Question: what biaxial strain in the (001) plane gives BaMoP2O8 (C2/m) a volume per atom of 14.280 Å³, within 0.020 Å³? The runs below use PBEsol as implemented in VASP. Runs are available at -0.8, 0, +0.8 and +1.6 % and at no other settings.

Starting at 0 %, I get 14.161 Å³. Result so far: too low. It is known that stretching a crystal usually gives it more volume, which points to +0.8 %. That run gives 14.292 Å³. This result lies within the tolerance of the target, and I stop after two runs.